### A search of crystals that contain strontium for a given elastic constant C33

Which of 9 crystals that contain strontium reaches an elastic constant C33 of 299.04 GPa, within 8.00 GPa? Candidates are calculated one after another with PBE in VASP 6.6.1. Earlier calculations provide the following formation energies for the candidates.

| candidate | structure | formation energy (eV/atom) |
|---|---|---|
| SrLiN | P4_2/mmc | -0.52 |
| Sr2TiPbO6 | P4/mmm | -2.34 |
| SrAu2 | P6/mmm | -0.74 |
| BaSrHf2O6 | P4/mmm | -3.38 |
| SrCuN | P6_3/mmc | -0.06 |
| Sr2TiSnO6 | P4/mmm | -2.66 |
| BaSr2Ti3O9 | P-3m1 | -3.13 |
| SrCaSn2O6 | P4/mmm | -2.12 |
| SrZnSi3 | I4mm | -0.16 |

For crystals that contain strontium, earlier results link a higher formation energy to a lower elastic constant C33 in most cases. This trend guides which candidate comes next. First run: SrZnSi3, giving 127.32 GPa. Sr2TiPbO6 follows, chosen for its lower formation energy of -2.34 eV/atom. Result: 251.46 GPa. A straight-line estimate gives a formation energy of about -3.18 eV/atom. Of the remaining candidates, BaSr2Ti3O9 at -3.13 eV/atom is nearest. Result: 316.03 GPa. From a straight line through the last two points, the target lies at a formation energy of roughly -2.92 eV/atom. Sr2TiSnO6, with -2.66 eV/atom, comes closest and gives 295.38 GPa. That meets the target within the tolerance. This crystal is the one sought, and the search ends here.